## Finding the strain along [001] under uniaxial stress that gives Co7Rh (C2/m) a target density

The aim of this search is to find the strain along [001] under uniaxial stress at which the density of Co7Rh (C2/m) reaches 9.47 g/cm³, within 0.01 g/cm³. Each run is a PET-OMat-S calculation in UPET. Only the settings -2, -1, 0, +1 and +2 % can be computed.

Starting at 0 %, the calculation returns 9.39 g/cm³.

So far the value is too low. It is known that stretching a crystal usually lowers its density, and this points to −2 % as the next setting. The run there returns 9.47 g/cm³. This value matches 9.47 g/cm³ within the tolerance, which ends the search.